**Finding the strain along [001] under uniaxial stress that gives TaMo3N4 (P2/m) a target mean nearest-neighbour distance**

The goal is the strain along [001] under uniaxial stress that brings the mean nearest-neighbour distance of TaMo3N4 (P2/m) to 2.1778 Å, within 0.0006 Å. We calculate with PET-OMAD-S in UPET 0.3.1. The data set contains runs at 0, +0.75, +1.5 and +2.25 % only.

The first run, at 0 %, gives 2.1738 Å. So far the result is too low. Because stretching a crystal usually moves its atoms apart, the next run uses +0.75 % and obtains 2.1776 Å. The result is close enough to the target, and no further run is needed.